**Searching among crystals that contain gallium for a crystal with a target bulk modulus**

Which of 11 crystals that contain gallium has a bulk modulus of 176.8 GPa, within 6.0 GPa? The bulk modulus is calculated for one candidate at a time with PET-OMAD-S+D3(BJ) in UPET. Earlier calculations give the volume per atom for every candidate, as the following table shows.

```
candidate      structure  volume per atom (Å³)
Al2GaIn3Sb6           Cm                 30.55
Al5Ga2In3As10         Pm                 23.64
Sc2AlGa2N5           R3m                  9.66
AlGaInP3            P3m1                 21.34
YSc5GaN7              Cm                 11.12
GaInBN3               Cm                 10.20
ScGa5N6             P3m1                 11.62
YGaIn4N6           P-3m1                 12.07
LiGaSeS             P2/m                 16.80
AlGa2As2P          I-4m2                 21.25
AlGa5As4P2            R3                 21.18
```

For crystals that contain gallium, earlier results suggest that the volume per atom and the bulk modulus mostly move in opposite directions. Candidates with a larger volume per atom are therefore expected to have a lower bulk modulus.

Starting with AlGa2As2P, the calculated bulk modulus is 75.8 GPa. The result lies below the target, which points to a smaller volume per atom. The next candidate is YSc5GaN7, with 11.12 Å³, and it gives 197.0 GPa. The straight line through the two latest results reaches the target at a volume per atom near 12.81 Å³, so YGaIn4N6, at 12.07 Å³ the nearest remaining choice, is calculated next. It gives 181.9 GPa. This value satisfies the tolerance, and the search among the crystals stops with this one.